Workflow record: volume per atom of CoNiPtW (Pmmm) controlled by biaxial strain in the (001) plane

Runs with MACE-MPA-0 in MACE were made to find the biaxial strain in the (001) plane at which CoNiPtW (Pmmm) had a volume per atom of 13.052 Å³, within 0.020 Å³. Calculations could be carried out only at -0.8, 0, +0.8 and +1.6 %.

The search began at 0 %, which gave 13.173 Å³.

The run left the value too high. As stretching a crystal usually gives it more volume, the setting was moved to −0.8 %, and the result was 13.053 Å³. The result lay close enough to the target of 13.052 Å³, so the search stopped here.